Among 13 crystals of three elements, which one has a transverse speed of sound of 2.4 km/s, within 0.2 km/s? We calculate the transverse speed of sound one candidate at a time with MACE-MPA-0 in MACE.

Earlier calculations provide the mean nearest-neighbour distance for all of the candidates, collected in this table:

```
candidate,mean nearest-neighbour distance (Å)
Ni2SiGe (P2_1),2.38
GaFe2B2 (Cmmm),2.00
Ni6WMo (P-6m2),2.56
Sc3In2N5 (Immm),2.26
TiVN2 (P-3m1),2.10
Al3AsN2 (Cmc2_1),2.01
Sr3Ni2O5 (Immm),2.16
Cs2PbCl6 (Fm-3m),2.86
KHgTe (C2/m),3.10
NdAuPb (P6_3mc),2.98
TiCrC2 (P4/mmm),2.08
SiGe6O8 (F-43m),1.83
HfVN2 (P3m1),2.15
```

For crystals of three elements, earlier results show that the mean nearest-neighbour distance and the transverse speed of sound mostly move in opposite directions, with a larger mean nearest-neighbour distance going along with a lower transverse speed of sound, and that guides the search. First up is Sr3Ni2O5, which gives 3.0 km/s. The result is too high, so a crystal with a larger mean nearest-neighbour distance comes next: Ni2SiGe, with a mean nearest-neighbour distance of 2.38 Å. It gives 2.4 km/s. So the search stops here, since this crystal is the one we were after, found after two runs.